Among 12 crystals of the WC type that contain oxygen we look for a crystal whose volume per atom is 14.8 Å³ to within 0.3 Å³. Each candidate is calculated separately with PBE, using VASP.

The following table gives the known mean atomic mass of every candidate.

```
candidate  mean atomic mass (u)
CuO                          40
CoO                          37
HoO                          90
MnO                          35
PbO                         112
GdO                          87
MgO                          20
NdO                          80
GaO                          43
SrO                          52
SnO                          67
CaO                          28
```

Among crystals of the WC type that contain oxygen, earlier results show a common trend: the higher the mean atomic mass, the larger the volume per atom, in most cases. This trend directs the search.

We start with MgO, which gives 9.9 Å³. The last value is too low. Choosing a higher mean atomic mass leads to SnO, with a mean atomic mass of 67 u, which gives 18.8 Å³. A linear estimate places the target near a mean atomic mass of 46 u. The next candidate is GaO (43 u), the closest of those remaining, with a result of 11.9 Å³. From a linear estimate, the target corresponds to a mean atomic mass of roughly 53 u. We therefore calculate SrO, whose mean atomic mass of 52 u is nearest to this, and obtain 17.4 Å³. In all, four runs were made, with 14.8 Å³ as the aim. The results and the guiding rule narrow the mean atomic mass of the wanted crystal to the range from 43 u to 52 u. No candidate still untried lies in this range, so the search closes without a match. The best result was SrO's, at 17.4 Å³.